This search aimed to find the biaxial strain in the (0001) plane that brings the effective electron mass of LiNbO2 (P6_3/mmc) to 0.709 mₑ, within 0.050 mₑ. All runs used r2SCAN in VASP. Only the settings 0, +1, +2 and +3 % were available for the runs.

We started at 0 %, which gave 1.661 mₑ. After the first run at the end of the range gave too high a value, the only settings left were on one side of it. We ran +2 % next. The result was 1.523 mₑ. The last step went the right way but not far enough, so the next run was at +3 %, further on. It gave 0.719 mₑ. It lay within the tolerance, and the search stopped there.

All runs described above are listed below in the order in which they were made.

| strain (%) | electron mass (mₑ) |
|---|---|
| 0 | 1.661 |
| 2 | 1.523 |
| 3 | 0.719 |